## Biaxial strain in the (100) plane required for a target band gap in Mg2PN3 (Cmc2_1)

For Mg2PN3 (Cmc2_1), the biaxial strain in the (100) plane that gives a band gap of 6.376 eV within 0.030 eV is determined with DD-r2SCANH, using VASP. Before these calculations, the structures were relaxed with HSE06. Only the settings -2.4, -1.2, 0, +1.2 and +2.4 % are available for runs.

The initial calculation is performed at 0 % and yields 6.136 eV. A second run at +2.4 % is needed, because the first value is too low and one run gives no direction. It yields 5.806 eV. A linear estimate from the last two runs places the target at about -1.7 %. The run is made at -1.2 %, the nearest available setting, and gives 6.254 eV. A straight line through the last two runs reaches the target at about -2.2 %. The nearest available setting, -2.4 %, gives 6.356 eV. This lies within the tolerance of the target, and the search is stopped here.